Which of 10 crystals that contain cadmium has a minimum direct gap of 4.85 eV, within 0.10 eV? The minimum direct gap is calculated for one candidate at a time, with r2SCAN+D3(BJ) in GPAW.

For each candidate, earlier calculations provide the formation energy. These values are given in the table.

| candidate | formation energy (eV/atom) |
|---|---|
| K2CdCl2F2 (P4/mmm) | -2.3535 |
| CdSnS2 (R3m) | -0.4656 |
| Cs2CdCl2F2 (P4/mmm) | -2.3628 |
| CdBr2 (R-3m) | -1.2397 |
| LiAlCd2Se4 (I-42m) | -0.9915 |
| MgCdTe2 (R3m) | -0.7767 |
| Mg2CdSn5O8 (Pm) | -1.6342 |
| MgCdPI (P3m1) | -0.6067 |
| Cd2AsI (R3m) | -0.3931 |
| CdSe (P6_3/mmc) | -0.6377 |

Earlier results for crystals that contain cadmium show a trend. Those with a higher formation energy mostly have a smaller minimum direct gap. We use this to guide the choice. LiAlCd2Se4 is the first candidate. It gives 2.25 eV. The value falls short of the target. K2CdCl2F2, whose formation energy is lower at -2.3535 eV/atom, is calculated next. It gives 4.82 eV. K2CdCl2F2 meets the target with 4.82 eV. This took two runs.